The question is at which thickness of a film with (010) faces the mean nearest-neighbour distance of ZnBe3TeSe2S (Cm) reaches 2.218 Å, within 0.003 Å. Calculations with PBE in the unnamed code provide the answer. Calculations are available only at 3.8, 7.6, 11.4 and 15.2 Å, so the search is confined to these settings.

The value obtained at 3.8 Å, the starting point, is 2.152 Å.

With the first run placed at one end of the range of settings and its result too low, the remaining candidates all lay on one side, and the following run, at 11.4 Å, gave 2.207 Å.

The previous step fell short of the target, so the setting was taken further, to 15.2 Å, where the value is 2.219 Å.

This is close enough to the target of 2.218 Å, and the search ended after three runs.